Target: an elastic constant C44 of 60.49 GPa, within 2.00 GPa. Candidates: 13 crystals that contain sodium. Method: LDA in SIESTA 5.4.2, one candidate per run.

Earlier calculations give the mean nearest-neighbour distance of each candidate:

```
candidate     structure  mean nearest-neighbour distance (Å)
Na3Bi             Fm-3m                                3.229
NaCuSe           P4/nmm                                2.635
Na2Li2SeS           R3m                                2.653
Ba2NaBrO6         Fm-3m                                2.064
Na2InPb           F-43m                                3.214
NaAg2       cubic Laves                                2.897
NaLi5As2           P3m1                                2.560
NaLi5P2            P3m1                                2.494
NaBiO3              R3c                                2.138
CsNa2Bi         Heusler                                3.454
NaGe2         CdI2 type                                2.665
NaAuSe         P6_3/mmc                                2.762
Na2MgZnAs2        P-4m2                                2.716
```

Among crystals that contain sodium, a larger mean nearest-neighbour distance has mostly gone with a lower elastic constant C44 in earlier results. The search uses this as a guide.

The search starts with Ba2NaBrO6, which gives 64.82 GPa.

The value is too high. The candidate NaBiO3 has a larger mean nearest-neighbour distance, 2.138 Å, and its result is 61.68 GPa.

With this result inside the tolerance, the crystal is identified and the search is complete after two runs.